Crystals of space group P4/mmm that contain oxygen: screening by shear modulus

Which of 15 crystals of space group P4/mmm that contain oxygen has a shear modulus of 36 GPa, within 4 GPa? Candidates are calculated one at a time with MACE-MPA-0 in MACE. Previous calculations give these formation energies for the candidates.

| candidate | formation energy (eV/atom) |
|---|---|
| SrPdO2 | -1.72 |
| Ca2ZrHfO6 | -3.31 |
| Ca2AlAuO4 | -1.99 |
| LuYAl2O6 | -3.32 |
| Sr2ZrSnO6 | -2.85 |
| Ba4ZrHf2TiO12 | -3.41 |
| TaRuPb2O6 | -1.76 |
| TiTaPb2O6 | -2.36 |
| ScPb2SbO6 | -1.96 |
| Zn2Cd2SO3 | -0.98 |
| GdTiSO2 | -2.52 |
| LuMgNO | -2.30 |
| Ba2TaGaO6 | -2.82 |
| SmTiSO2 | -2.52 |
| TiCdSeO2 | -1.70 |

For crystals of space group P4/mmm that contain oxygen, past results show a higher formation energy usually together with a lower shear modulus. Candidates are picked accordingly.

A first calculation on SmTiSO2 returns 52 GPa. Above target, so the next pick is LuMgNO, whose formation energy, -2.30 eV/atom, is higher. Result: 141 GPa. Moving on, since the result for LuMgNO went away from the target and does not fit the tendency. The formation energy does not settle everything. With the value too high, Zn2Cd2SO3 comes next for its higher formation energy of -0.98 eV/atom, and it gives 37 GPa. That matches the target within tolerance, and the search ends with this crystal.